Goal: find the pressure at which the minimum direct gap of Ca2ClF3 (R3m) reaches 7.83 eV, within 0.03 eV. Calculations with HSE06@PBE in GPAW 26.7.0 answer this. The crystal structures had been relaxed with PBE before these calculations. Runs are possible only at 0, 2, 4 and 6 GPa.

First run at 0 GPa gives 7.30 eV. Result too low at the extreme setting used first. Only one side is left to try, starting with 4 GPa: 7.69 eV. A straight line through the last two runs reaches the target at about 5.4 GPa. The nearest available setting is 6 GPa, which gives 7.83 eV. The search ends with this run, as the result lies within the tolerance.